## Which of the crystals that contain aluminium has the wanted minimum direct gap?

Among 16 crystals that contain aluminium, one with a minimum direct gap of 2.74 eV, within 0.08 eV, is wanted. The calculations are done with vdW-DF-cx in SIESTA, candidate by candidate. Before these calculations, the structures had been relaxed with another method, PBE+D3(BJ).

Before the search begins, the mean atomic mass is known for every candidate. The table lists these values.

| candidate | structure | mean atomic mass (u) |
|---|---|---|
| AlBN2 | R3 | 16.45 |
| AlB3P4 | Imm2 | 22.91 |
| AlB3PN3 | Pmm2 | 16.55 |
| AlGa3B2N6 | P-6m2 | 28.48 |
| AlB3N4 | Imm2 | 14.43 |
| Al3B3P2N4 | Amm2 | 19.28 |
| AlB7N8 | P-6m2 | 13.42 |
| Al3B3As2N4 | Amm2 | 26.60 |
| AlB3N4 | Pmm2 | 14.43 |
| AlGa7P8 | P-6m2 | 47.68 |
| AlInSe3 | Cm | 75.74 |
| Al3B5N8 | Pm | 15.44 |
| Al3Ga5Se8 | P3m1 | 66.33 |
| AlInS3 | Cm | 47.60 |
| Al8Te3Se3S2 | P3m1 | 56.23 |
| AlB3As4 | Imm2 | 44.89 |

In earlier results for crystals that contain aluminium, the mean atomic mass and the minimum direct gap mostly move in opposite directions, so a higher mean atomic mass points to a smaller minimum direct gap. This guides the choice.

The first candidate is AlB3P4, with a minimum direct gap of 0.67 eV.

Since the result is below the target, we look for a lower mean atomic mass. AlB7N8, at 13.42 u, gives 3.23 eV.

From a linear estimate, a mean atomic mass of about 15.24 u should hit the target. Of the remaining crystals, Al3B5N8 is closest at 15.44 u, and its result is 2.01 eV.

Too low. The next choice is AlB3N4 (Imm2), with a lower mean atomic mass of 14.43 u, and it yields 2.76 eV.

The search ends here, as this crystal matches what we were looking for.